Among 14 crystals that contain zirconium, we search for one with a formation energy of -0.4289 eV/atom within 0.1000 eV/atom, calculating each candidate separately with PBEsol in VASP 6.6.1.

Earlier calculations give the following values of mean nearest-neighbour distance for the candidates.

| candidate | structure | mean nearest-neighbour distance (Å) |
|---|---|---|
| ZrSiO4 | Cmmm | 1.85 |
| ZrTi2VO8 | Cm | 1.86 |
| ZrHf2TiNb2N6 | C2 | 2.17 |
| ZrTaAl2 | P4/mmm | 2.87 |
| ZrHfO4 | P2/c | 2.05 |
| Zr4Si3Ge | P2/m | 2.72 |
| Zr3PbO4F6 | Fm-3m | 2.18 |
| ZrSiGeSnO8 | P1 | 1.73 |
| ZrSiO4 | P-42_1m | 1.84 |
| ZrTi2SnO8 | P-4m2 | 1.97 |
| ZrMoSi3Ge | Amm2 | 2.69 |
| Zr2HfTi2NbN6 | Amm2 | 2.15 |
| ZrTiMoSi6 | P2 | 2.55 |
| Zr2TiTaSi8 | C222 | 2.59 |

To guide the choice, we use a trend from earlier results for crystals that contain zirconium: those with a larger mean nearest-neighbour distance mostly have a higher formation energy. Starting with ZrSiO4 (Cmmm), the calculation gives a formation energy of -2.9717 eV/atom. As the value falls short of the target, the next candidate should have a larger mean nearest-neighbour distance. This is ZrMoSi3Ge, at 2.69 Å, which gives -0.4211 eV/atom. That result matches the target of -0.4289 eV/atom, and the search stops after two runs.